The question here is at which biaxial strain in the (11-20) plane the volume per atom of AgPd (P3m1) reaches 15.996 Å³, within 0.040 Å³. Calculations with AM05 in SIESTA are used to answer it. Calculations are available only at the following settings: -2.4, -1.2, 0, +1.2 and +2.4 %.

A first calculation at 0 % yields 15.535 Å³. With the result too low, we can rely on a simple physical fact: stretching a crystal usually gives it more volume. The setting that this suggests next is +2.4 %, and it gives 15.975 Å³. That is close enough to the target of 15.996 Å³, and the search stops.